Matching a wanted maximum zone-centre phonon frequency without LO shift among crystals of space group P3m1 that contain sulfur

Which of 10 crystals of space group P3m1 that contain sulfur has a maximum zone-centre phonon frequency without LO shift of 580.01 cm⁻¹, within 10.00 cm⁻¹? We calculate the maximum zone-centre phonon frequency without LO shift for one candidate at a time, with MACE-MPA-0 in MACE. The bulk modulus of every candidate is already known from earlier calculations. Here they are.

| candidate | bulk modulus (GPa) |
|---|---|
| Be2Cd4Se3S3 | 55.1 |
| Hg6SeS5 | 46.2 |
| ZnBeS2 | 79.3 |
| Zn2BeHgS4 | 68.1 |
| MgCuSeS | 54.0 |
| Mg2HgS3 | 53.5 |
| Zn2Cd4Se5S | 46.1 |
| Cd3HgSeS3 | 46.7 |
| Zn4Te2SeS | 48.3 |
| Hg4SeS3 | 45.4 |

Earlier results give a useful hint, at least for crystals of space group P3m1 that contain sulfur. The bulk moduli and maximum zone-centre phonon frequencies without LO shift mostly move together. So a candidate with a higher bulk modulus likely has a higher maximum zone-centre phonon frequency without LO shift. The search begins with Mg2HgS3. The calculation gives 373.28 cm⁻¹. That falls short. Next is Zn2BeHgS4, whose bulk modulus is higher at 68.1 GPa. The calculation yields 574.38 cm⁻¹. That is close enough to 580.01 cm⁻¹. The search among the crystals ends here.